To find a crystal with an effective hole mass of 0.515 mₑ (tolerance 0.040 mₑ) among 11 crystals that contain nitrogen, we calculated candidates individually with LDA in CP2K. Prior to these calculations, all structures were relaxed with r2SCAN+D3(BJ). Values of the band gap from earlier calculations are available for all candidates and are collected in the table below.

```
candidate         band gap (eV)
GaB5N6 (P-62m)             3.71
Al4B4AsN7 (Pmm2)           1.31
AlGa2BN4 (Pmm2)            2.25
ScB5N6 (P-62m)             2.22
ScB6N7 (Fmm2)              1.54
GaB4As2N3 (Cm)             0.60
AlB6N7 (Fmm2)              3.08
AlB5N6 (P-62m)             3.67
B2PN (Amm2)                1.00
AlB4As2N3 (Cm)             0.56
Al4B4PN7 (Pmm2)            1.45
```

The choice of the next candidate was based on earlier results for crystals that contain nitrogen, in which a larger band gap mostly accompanies a larger effective hole mass. We began with Al4B4PN7, whose effective hole mass comes out as 1.074 mₑ. Being too high, the value calls for a smaller band gap. For AlB4As2N3, with 0.56 eV, the result is 0.470 mₑ. Assuming a linear relation between the last two points, the target corresponds to a band gap of roughly 0.63 eV. Among the candidates left, GaB4As2N3 is closest at 0.60 eV, and it yields 0.487 mₑ. Accordingly, this is the crystal being sought, found after three runs.